Screening crystals of four elements for a target effective hole mass

We sought, among 16 crystals of four elements, a crystal with an effective hole mass of 0.89 mₑ to within 0.20 mₑ. Candidates were calculated one after another with r2SCAN+rVV10 using the unnamed plane-wave code. For each candidate, the band gap is already available from earlier calculations and is given in the table below.

| candidate | band gap (eV) |
|---|---|
| HfTiZn2O6 (R3) | 3.5 |
| ScAl3Ga4O12 (P1) | 3.9 |
| ScPbPBr2 (P-6m2) | 1.3 |
| ScAlGa2O6 (P1) | 3.8 |
| LaYGeI2 (P2/m) | 0.4 |
| Ga8Te2Se3S3 (P3m1) | 1.0 |
| SrSc2HfO6 (Imm2) | 4.4 |
| Cs2GePbI6 (Fm-3m) | 1.0 |
| MgGe4SnO6 (Pmm2) | 0.6 |
| Y2Bi2Te3S3 (Pm) | 0.9 |
| TiZn4SiO8 (F-43m) | 3.3 |
| LiWBiO6 (Imma) | 1.9 |
| Ba2GeSnF8 (P4mm) | 3.9 |
| ScGe2SbTe5 (P3m1) | 0.4 |
| HfGeSn2O8 (Pmm2) | 1.5 |
| LaBiS2O (P4/nmm) | 1.1 |

Among crystals of four elements, a larger band gap has mostly been found together with a larger effective hole mass in earlier results, and the selection of candidates was guided accordingly.

We began with Ba2GeSnF8, for which the effective hole mass is 2.94 mₑ. As the result exceeds the target, we turned to a crystal with a smaller band gap, namely LiWBiO6 (1.9 eV), which yields 5.35 mₑ. The outcome for LiWBiO6 does not follow the rule of thumb, suggesting that the band gap accounts for only part of the variation. To lower the result, we selected a crystal with a smaller band gap: LaYGeI2, at 0.4 eV. Its calculation yields 0.67 mₑ. To raise the result, we selected a crystal with a larger band gap: MgGe4SnO6, at 0.6 eV. Its calculation yields 0.81 mₑ. With the tolerance met, this crystal is identified as the one sought.